## Setting the pressure to obtain a target mean nearest-neighbour distance for Pb5Te4S (I4/mmm)

Using UPET 0.3.1 and PET-OMat-S, we look for the pressure at which the calculated mean nearest-neighbour distance of Pb5Te4S (I4/mmm) equals 3.1280 Å, allowing a deviation of 0.0020 Å. The set of possible settings is fixed: runs can be made at 0, 0.5, 1, 1.5 and 2 GPa, but not at any other value.

We begin with a run at 0 GPa, which gives 3.1490 Å.

Since the value is too high and pressure usually brings the atoms closer together, there is no need to test settings on the other side. The next run, at 0.5 GPa, produces 3.1387 Å.

A linear estimate from the last two runs puts the target at roughly 1.02 GPa. The nearest setting available is 1 GPa, which gives 3.1291 Å.

The result is within the accepted tolerance, so we can stop.